Among 10 crystals of space group I-4 that contain oxygen, one with a band gap of 0.5 eV, to within 0.1 eV, is sought. Each candidate is calculated in turn with PBE in CP2K. For each candidate, the formation energy is known from earlier calculations:

| candidate | formation energy (eV/atom) |
|---|---|
| VBi2SbO8 | -1.4032 |
| Zr2HfTiO8 | -3.3556 |
| TaOsSb2O8 | -1.3760 |
| HfTiGe2O8 | -2.3539 |
| BaSrRuPbO6 | -1.7344 |
| SnO2 | -1.1666 |
| TaOsAs2O8 | -1.2252 |
| TaOsBi2O8 | -1.4586 |
| BaSrZrTiO6 | -3.1954 |
| LiFePO4 | -1.9063 |

The choice among crystals of space group I-4 that contain oxygen is guided by earlier results. Within crystals of space group I-4 that contain oxygen, a higher formation energy mostly comes with a smaller band gap.

The first candidate is TaOsAs2O8, with a band gap of 0.0 eV. The target lies above this value, so TaOsBi2O8, at a lower formation energy of -1.4586 eV/atom, is calculated next: 0.0 eV. Since the value is below the target, LiFePO4 is chosen for its lower formation energy of -1.9063 eV/atom. Its result is 0.5 eV. After three runs, LiFePO4 gives 0.5 eV, which meets the target of 0.5 eV.